Band gap as a selection criterion within crystals that contain gallium

The question here is which of 13 crystals that contain gallium has a band gap of 1.2 eV, within 0.1 eV. The band gap was calculated with RPBE+D3 in GPAW 26.7.0, for one candidate at a time. Before these calculations, the structures were relaxed with a different method, PBE. We list below the mean atomic mass of all candidates, which is known beforehand.

| candidate | mean atomic mass (u) |
|---|---|
| GaInAs2 (R3m) | 83.6 |
| Ga5Sb2As2P (Imm2) | 77.3 |
| Ga3InO6 (R3) | 42.0 |
| AlGa3O6 (Cm) | 33.2 |
| AlGa2In2As5 (Cm) | 77.1 |
| GaInCu2O4 (P-3m1) | 47.0 |
| Al2GaAsP2 (Imm2) | 43.4 |
| GaInSb2 (R3m) | 107.0 |
| AlGaInP3 (P3m1) | 50.7 |
| Al2GaSb3 (P3m1) | 81.5 |
| AlGa3Se6 (Cm) | 71.0 |
| GaInAsN (P3m1) | 68.4 |
| AlGa3S6 (Cm) | 42.9 |

The choice is guided by earlier results for crystals that contain gallium: those with a higher mean atomic mass mostly have a smaller band gap.

For the first candidate, AlGa3O6, the calculation yields a band gap of 2.5 eV.

Too high a value calls for a higher mean atomic mass. The next candidate is GaInAsN, at 68.4 u, and it gives 0.0 eV.

The linear estimate based on the last two results is a mean atomic mass of about 51.5 u. We therefore calculated AlGaInP3, whose mean atomic mass of 50.7 u is the closest among those left, and obtained 1.1 eV.

That matches the target of 1.2 eV, so this is the crystal sought, found after three runs.